Search among crystals of space group P-43m that contain nitrogen for a given band gap

Which of 8 crystals of space group P-43m that contain nitrogen has a band gap of 0.7 eV within 0.1 eV is determined by r2SCAN calculations in VASP 6.6.1, one candidate at a time. Structural relaxation preceded these calculations and was done with PBE.

The table lists the known mean atomic mass of every candidate.

```
candidate  mean atomic mass (u)
B4P3N                     18.77
AlIn3N4                   53.43
Fe4N                      47.48
In4AsN3                   72.03
SiGeC4N8                  18.63
ScAl3N4                   22.74
Al4P3N                    26.86
In4P3N                    70.78
```

The choice is guided by earlier results for crystals of space group P-43m that contain nitrogen: where the mean atomic mass is higher, the band gap is mostly smaller. ScAl3N4 comes first and gives 3.7 eV. To lower the result, AlIn3N4 is chosen for its higher mean atomic mass of 53.43 u. It gives 0.8 eV. The result is within tolerance, and the search ends with this crystal after two runs.